Which of 12 crystals of space group P4/mmm that contain fluorine has a band gap of 1.131 eV, within 0.200 eV? We calculate the band gap one candidate at a time with PBEsol in GPAW. The table below lists the formation energy for each candidate, as known from earlier calculations.

```json
[
  {"candidate": "K2SnPbF6", "formation energy (eV/atom)": -2.38},
  {"candidate": "TaNbS2F4", "formation energy (eV/atom)": -2.04},
  {"candidate": "CsGeI2F", "formation energy (eV/atom)": -1.42},
  {"candidate": "SrCaF4", "formation energy (eV/atom)": -3.92},
  {"candidate": "RbFeF4", "formation energy (eV/atom)": -2.39},
  {"candidate": "RbKCd2F6", "formation energy (eV/atom)": -2.41},
  {"candidate": "SrZnF4", "formation energy (eV/atom)": -2.96},
  {"candidate": "BaAlS2F", "formation energy (eV/atom)": -2.08},
  {"candidate": "Rb2CdPbF6", "formation energy (eV/atom)": -2.41},
  {"candidate": "TaO2F", "formation energy (eV/atom)": -2.87},
  {"candidate": "NbSF2", "formation energy (eV/atom)": -2.06},
  {"candidate": "InH2F", "formation energy (eV/atom)": -0.62}
]
```

For crystals of space group P4/mmm that contain fluorine, earlier results mostly pair a higher formation energy with a smaller band gap. Candidates are picked with this in mind.

First up is TaNbS2F4: 0.000 eV.

Too low. Moving to a lower formation energy, we try RbKCd2F6 (-2.41 eV/atom) and get 2.941 eV.

A straight line through the last two results puts the target at a formation energy of about -2.18 eV/atom. Of the candidates left, BaAlS2F comes nearest with -2.08 eV/atom, and it gives 0.000 eV.

Since the result falls short, the next pick has a lower formation energy: RbFeF4 at -2.39 eV/atom, yielding 1.148 eV.

That matches the target of 1.131 eV, and the search among crystals stops here.